### Finding the strain along [010] under uniaxial stress at which Cu5AgI6 (Pm) has the desired volume per atom

The aim is to find the strain along [010] under uniaxial stress at which the volume per atom of Cu5AgI6 (Pm) comes to 29.47 Å³, within 0.01 Å³. Calculations with PBE in VASP are used for this. Only the settings -0.75, 0, +0.75 and +1.5 % are available for runs.

The initial run at 0 % gives a value of 29.33 Å³. The value obtained is too low. Physically, stretching a crystal usually gives it more volume. The search accordingly proceeds to +0.75 %, with a result of 29.40 Å³.

From a straight line through the last two points, about +1.50 % is expected to meet the target. The nearest setting is +1.5 %, and it gives 29.47 Å³. The result lies within the tolerance of the target value, so the search is complete after three runs.